The mean nearest-neighbour distance of NbWS4 (single layer) depends on the biaxial strain in its plane. We seek the setting that gives 2.4095 Å, within 0.0010 Å, using calculations with GFN1-xTB in tblite 0.8.0. Runs may be carried out at 0, +1, +2 and +4 %, and at no other settings.

The calculation at 0 %, our starting point, gives 2.4039 Å.
As the value found so far is too low and stretching a crystal usually moves its atoms apart, the search continues with +2 %. The result at this setting is 2.4144 Å.
Drawing a straight line through the two most recent points, we expect the target at roughly +1.1 %. The closest setting we can use is +1 %. It gives 2.4090 Å.
This lies within the tolerance of the target, and the search ends here after three runs.